At what pressure does SrZrFe2O6 (P4/mmm) attain a net spin moment per atom of 0.353 μB, to within 0.010 μB? Calculations with PBEsol in VASP are used to answer this. Calculations are available only at the following settings: 0, 4, 8, 12 and 16 GPa.

The search begins at 16 GPa, where the result is 0.316 μB. The first run used the extreme setting, and the value it gave is too low. Only settings on one side of the range remain, so 12 GPa is tried next. It gives 0.322 μB.

The direction of the last step was correct, but its size was insufficient. At 8 GPa, further along, the result is 0.329 μB. The last step moved in the right direction but not far enough. The next run is therefore made further on, at 4 GPa, and gives 0.395 μB. The settings 4 GPa and 8 GPa are neighbours, and the target of 0.353 μB lies between their results, but neither result is within the tolerance. The closer of the two is 8 GPa, with 0.329 μB. A linear interpolation between them reaches the target at about 6.5 GPa.